# Lattice parameter a of Zn4SeS3 (Amm2) as a function of share of Zn replaced by Cd

To find the share of Zn replaced by Cd that gives Zn4SeS3 (Amm2) a lattice parameter a of 3.991 Å (within 0.020 Å), we ran a series of r2SCAN calculations in the unnamed plane-wave code. Keep in mind that the calculations are available at 0, 25, 50, 75 and 100 % and at no other settings.

At 75 %, the result is 4.117 Å.

That is too high, and a single run does not tell us which way to move. A second run at 25 % gives 3.920 Å.

Drawing a straight line through the last two results, the target falls at about 43 %. The nearest setting we can use is 50 %. It gives 3.991 Å.

That result is close enough to the target, and the search ends.